Target transverse speed of sound among crystals that contain tellurium

Which of 12 crystals that contain tellurium has a transverse speed of sound of 1.207 km/s, within 0.030 km/s? The transverse speed of sound is calculated with PET-OMAD-S in UPET, one candidate at a time.

Earlier calculations give the following values of volume per atom for the candidates:

\begin{tabular}{lr}
\hline
candidate & volume per atom (Å³) \\
\hline
MgTe (wurtzite) & 33.3 \\
Rb2HgSnTe4 (I-42m) & 35.0 \\
GaInTeS (Pmn2\_1) & 25.3 \\
KNaTe (P4/nmm) & 34.1 \\
Mg2Zn3TeS4 (R3m) & 22.2 \\
Sc2PbTe4 (Pnma) & 29.5 \\
Mg2AlAgTe4 (I-42m) & 31.6 \\
BeCd3TeSe3 (P3m1) & 26.6 \\
Zn4Te3Se (P-43m) & 26.6 \\
Mg2TeS (P3m1) & 27.5 \\
Hg4Te2SeS (R3m) & 30.7 \\
Cu2HgGeTe4 (I-42m) & 28.2 \\
\hline
\end{tabular}

For crystals that contain tellurium, earlier results link a larger volume per atom mostly to a lower transverse speed of sound. The search uses this to choose candidates.

For Sc2PbTe4, the first candidate, the transverse speed of sound is 1.805 km/s. The result is too high, so Rb2HgSnTe4 follows, with a larger volume per atom of 35.0 Å³. It yields 1.207 km/s. The value falls inside the tolerance, so the search stops with this crystal.